Here we search 12 crystals of space group P3m1 that contain nitrogen for one with a minimum direct gap of 6.0 eV, with a tolerance of 0.1 eV. Each step is a GLLB-SC calculation in GPAW 26.7.0 for a single candidate. Before these calculations, the crystal structures had been relaxed with a different method, PBE.

Each candidate's mean atomic mass is known in advance and appears in the table.

```
candidate   mean atomic mass (u)
YAl5N6                     25.65
ScGaN2                     35.67
YAl2GaN4                   33.58
Al5BN6                     19.15
ScAlN2                     24.99
ScAl2Ga3N6                 32.68
ScInN2                     46.95
ScAl4BN6                   20.64
ZnSiN2                     30.37
Al4InBN6                   26.47
YAl3N4                     28.23
ScBN2                      20.95
```

For crystals of space group P3m1 that contain nitrogen, earlier results suggest that a higher mean atomic mass usually goes with a smaller minimum direct gap. This helps us decide which candidate to try. The first candidate is ScAlN2, and its minimum direct gap comes out as 5.7 eV. Since the value falls short, we look for a lower mean atomic mass. ScBN2 has 20.95 u, and its result is 4.1 eV. This is a reminder that a rule of thumb can fail: ScBN2 took us further from the target. The mean atomic mass is not the only factor, so we keep searching. We are below the target, so we go to Al5BN6, whose mean atomic mass of 19.15 u is lower. This gives 6.0 eV. We are now close enough to the target of 6.0 eV, and this crystal is the one we wanted.